# Search among crystals that contain aluminium by formation energy

Which of 9 crystals that contain aluminium has a formation energy of -0.1319 eV/atom, within 0.0200 eV/atom, is determined by calculating the formation energy for one candidate at a time with PBEsol in the unnamed plane-wave code.

The mean nearest-neighbour distance of each candidate is known from earlier calculations and is listed below.

```
candidate       structure  mean nearest-neighbour distance (Å)
Al3Ga4InSb6As2         Pm                                2.571
Al5As4P                Cm                                2.423
Ti4Al3             P6/mmm                                2.555
Al4GaIn7N12          P3m1                                1.997
AlIn3Co2Ni2          I4mm                                2.595
ZnAlSeN               R3m                                2.080
AlPO4              C222_1                                1.569
AlGa2Cd3Sb3Te3         Cm                                2.690
TiAl                 Pnma                                2.710
```

Earlier results for crystals that contain aluminium show that those with a larger mean nearest-neighbour distance mostly have a higher formation energy. For crystals that contain aluminium, this is used to guide the choice.

A value of -0.4341 eV/atom is calculated for the first candidate, Al4GaIn7N12. A larger mean nearest-neighbour distance is sought because the last value is too low. The candidate ZnAlSeN (2.080 Å) is taken and gives -0.6027 eV/atom. The result for ZnAlSeN moved away from the target, against the rule of thumb, so the mean nearest-neighbour distance is not all that counts. The search is continued. As the last value lies below the target, Al5As4P, with a larger mean nearest-neighbour distance of 2.423 Å, follows. It yields -0.4632 eV/atom. With the result too low, AlIn3Co2Ni2 is calculated next, as its mean nearest-neighbour distance of 2.595 Å is larger. The value obtained is -0.1242 eV/atom. This crystal is therefore the one sought, and the search ends after four runs.